Out of 13 crystals that contain silicon, which one has a density of 7.9 g/cm³, within 0.2 g/cm³? We calculate density one candidate at a time with HSE06 in the unnamed code. What we do know up front is the mean atomic mass of every candidate:

| candidate | structure | mean atomic mass (u) |
|---|---|---|
| TiTaSi4 | P2/c | 56.86 |
| Si4GeC3 | P-43m | 27.63 |
| TaSiC2 | P-4m2 | 58.26 |
| ZrSiC2 | P-4m2 | 35.83 |
| WMoSi2Ge2 | Amm2 | 80.20 |
| HfSiC2 | P-4m2 | 57.65 |
| SiGe | P6_3mc | 50.36 |
| Si3Sn3N8 | Imm2 | 39.46 |
| TiSiC2 | P-4m2 | 24.99 |
| SiSnP2 | I-42d | 52.19 |
| SiPbO3 | cubic perovskite | 56.66 |
| SrSiO3 | cubic perovskite | 32.74 |
| TaWMo2Si4Ge4 | Imm2 | 79.96 |

So to pick the next candidate, we lean on what earlier results show for crystals that contain silicon: those with a higher mean atomic mass mostly have a higher density. Starting with ZrSiC2, the result is 4.5 g/cm³. This is too low. A crystal with a higher mean atomic mass is next. This is TaSiC2, with a mean atomic mass of 58.26 u. It gives 7.9 g/cm³. So the search stops here: this crystal is the one, found after two runs.